For ZnS (wurtzite), we look for the uniaxial strain along z at which the energy above the undeformed crystal comes to 3.0 meV/atom, allowing a deviation of 0.4 meV/atom. Each run uses LDA in the unnamed plane-wave code. Calculations are available only at the following settings: +0.6, +1.2, +1.8, +2.4 and +3 %.

We begin at +1.2 % and obtain 1.4 meV/atom. Recall that the energy rises as the crystal is deformed further. The value so far being too low, the next run takes +2.4 %, and the result is 5.3 meV/atom. Now the target is bracketed by +1.2 % and +2.4 %. A run at +1.8 % yields 3.0 meV/atom. Since this result is within the tolerance of the target, no further run is needed.

Each run described so far appears in the following table, in order of execution.

\begin{tabular}{lr}
\hline
strain (\%) & energy above the undeformed crystal (meV/atom) \\
\hline
1.2 & 1.4 \\
2.4 & 5.3 \\
1.8 & 3.0 \\
\hline
\end{tabular}